The question here is which of 8 crystals that contain germanium has a minimum direct gap of 2.09 eV, within 0.09 eV. The minimum direct gap is calculated one candidate at a time with revTPSS in VASP 6.6.1. A separate method, HSE06, was used to relax the crystal structures before these calculations were made. The table below lists the known mean atomic mass for each of the candidates.

| candidate | structure | mean atomic mass (u) |
|---|---|---|
| MgGeO3 | R-3 | 29.0 |
| ZnGeO3 | R-3 | 37.2 |
| Ag2GeS3 | Cmc2_1 | 64.1 |
| MgGeS3 | R-3 | 38.6 |
| CdGeP2 | I-42d | 61.7 |
| ZnGeS3 | R-3 | 46.8 |
| ZrTi2GeO8 | Cmmm | 32.3 |
| GeN2 | Pa-3 | 33.5 |

Earlier results for crystals that contain germanium show that those with a higher mean atomic mass mostly have a lower value of the minimum direct gap. This was used to guide the choice of candidates. Starting with ZnGeS3, the minimum direct gap comes out as 1.26 eV. This is too low, so the next candidate has a lower mean atomic mass: MgGeS3, with 38.6 u. It gives 1.32 eV. The result lies below the target, so ZrTi2GeO8 is tried next, as its mean atomic mass is lower (32.3 u). It gives 2.10 eV. This result is close enough to the target of 2.09 eV, so the search ends with this crystal after three runs.